Among 12 crystals that contain nitrogen, we look for one whose effective hole mass equals 2.0 mₑ to within 0.1 mₑ. The effective hole mass is calculated with r2SCAN in VASP, one candidate after another.

From earlier calculations we already know the band gap of each candidate, as listed in the following table.

```
candidate          band gap (eV)
YAl4Ga3N8 (Cm)             2.794
AlGa2As2N (I-4m2)          0.366
LuHfNO2 (Pmma)             1.486
Hf3Si3N8 (R3)              3.200
ZnInSiN3 (Cc)              1.983
Hf2GeN4 (P-3m1)            0.798
GaInN2 (Pmc2_1)            0.844
Sc2AlInN4 (Cm)             1.705
YScAlInN4 (Cm)             1.859
YScGaN3 (C2/m)             1.075
Al5GaN6 (P31m)             4.433
MgZnW2N4 (Imm2)            0.725
```

Our choice is guided by earlier results for crystals that contain nitrogen, in which a larger band gap mostly went along with a larger effective hole mass.

Our first choice is YScGaN3, for which we obtain 0.5 mₑ. To raise the result, a candidate with a larger band gap is selected: Hf3Si3N8 (3.200 eV), giving 1.9 mₑ. With this result inside the tolerance, we have found the crystal we were looking for.